I look for the thickness of a film with (100) faces at which the net spin moment per atom of MnGaSn (P4/nmm) comes to 0.809 μB, within 0.006 μB, using LDA in GPAW. I could only run the calculations at 4, 6.1, 8.1 and 10.1 Å.

Starting at 6.1 Å, I get 0.828 μB. Too high so far. Since a single run does not fix the direction, I run at 10.1 Å as well and get 0.761 μB. The target lies between the results at 6.1 Å and 10.1 Å, so I try 8.1 Å, which lies between them. It gives 0.813 μB. This result is within the tolerance, which ends the search after three runs.